Finding the biaxial strain in the (0001) plane that gives HfN (NiAs type) a chosen strain normal to the plane

The task: find the biaxial strain in the (0001) plane at which the strain normal to the plane of HfN (NiAs type) comes to 0.5 %, within 0.1 %. The runs use PBEsol in Quantum ESPRESSO. Each run must use one of the listed settings. These are -1, -0.5, +0.5 and +1 %.

At +1 %, the first run gives -0.4 %. We know that a crystal that is stretched in a plane usually gets thinner across it. The current value is too low. This points to -0.5 % as the next setting. The result is 0.2 %. Draw a straight line through the last two results. It hits the target at about -1.25 %. We run the nearest setting, -1 %, and get 0.5 %. The search ends at -1 %. Its value of 0.5 % lies within the tolerance. Total: three runs.